Setting the density of Al2GaSb3 (P3m1) by adjustment of strain along [0001] under uniaxial stress

For Al2GaSb3 (P3m1), the strain along [0001] under uniaxial stress is varied until the calculated density equals 4.64 g/cm³ within 0.01 g/cm³. All runs use PET-OMAD-S in UPET. Calculations are available only at the following settings: -2.4, -1.2, 0, +1.2 and +2.4 %.

The first run, at -2.4 %, gives 4.74 g/cm³. The value so far is too high. Since stretching a crystal usually lowers its density, the next run uses -1.2 %, which gives 4.71 g/cm³. Drawing a straight line through the two most recent results gives an estimate of about +1.6 %. At +1.2 %, the nearest setting available, the value is 4.64 g/cm³. This satisfies the tolerance, and the search is concluded.